The net spin moment per atom of CoAgPtRu (Pmmm) is to reach 0.807 μB, within 0.004 μB, by choice of the pressure. Runs use PBEsol in GPAW. No settings other than 0, 1.5, 3 and 4.5 GPa are available for runs.

At 1.5 GPa the result is 0.834 μB. Too high, with no direction known from one run. A second run at 3 GPa yields 0.806 μB. This is within the tolerance. The search is complete after two runs. By interpolation, exactly 0.807 μB corresponds to about 2.95 GPa.